This entry records a search for the number of layers at which P (Cmce) has an energy above the bulk of 0.58 J/m², to within 0.01 J/m². All runs use PBE+D3(BJ) in VASP. The accessible settings are limited to 1, 2, 3 and 5 layers, and the answer is therefore confined to these values.

A first calculation was made at 5 layers. It gave 0.66 J/m². Because the first run was made at the extreme setting and its result was too high, the search can proceed in one direction only. The run at 2 layers followed and gave 0.63 J/m². The direction was correct but the step too small. Continuing to 1 layer gave 0.58 J/m². The result agrees with the target of 0.58 J/m² within the tolerance, so no further runs are needed. The search took three runs.